Our question is which of 10 crystals that contain tin has a minimum direct gap of 1.85 eV, allowing a tolerance of 0.08 eV. We calculate the minimum direct gap with PBE in VASP, one candidate after another.

We can draw on earlier calculations here, since they give the volume per atom of every candidate. The table that follows summarizes them.

| candidate | volume per atom (Å³) |
|---|---|
| Mg2SnO4 (Imma) | 11.9 |
| SrSc2SnO6 (R3) | 13.3 |
| Si2GeSnO8 (Cmmm) | 9.5 |
| Sn2Pb4Bi2O13 (Imm2) | 15.6 |
| Al4CdSnO8 (F-43m) | 11.3 |
| Ge3Sn3N8 (P-6) | 14.7 |
| MgZn2SnO4 (C2/m) | 12.3 |
| MgSn2O5 (Cmcm) | 13.5 |
| Cs2SnI3Cl3 (R3m) | 43.1 |
| Ca2TiSnO6 (R3m) | 12.8 |

We can let earlier results guide the search. Among crystals that contain tin, those with a larger volume per atom have mostly shown a smaller minimum direct gap.

To get started, we calculate Ca2TiSnO6 and obtain 3.09 eV.

This is too high, so we next try a crystal with a larger volume per atom: Sn2Pb4Bi2O13, whose volume per atom is 15.6 Å³. It gives 1.23 eV.

From a linear estimate based on the last two results, the target lies at a volume per atom of about 14.7 Å³. Among those left, Ge3Sn3N8 is nearest (14.7 Å³) and gives 0.56 eV.

For Ge3Sn3N8 the rule of thumb fails, since the value moved away from the target. We keep in mind that the volume per atom is not all that counts and continue. To bring the value up toward the target, we pick a crystal with a smaller volume per atom, namely SrSc2SnO6 with 13.3 Å³. It yields 3.24 eV.

The result is too high. Following our rule, we turn to MgSn2O5, which has a larger volume per atom of 13.5 Å³, and obtain 1.88 eV.

So this is the crystal we were looking for, with a result close enough to 1.85 eV. The search took five runs.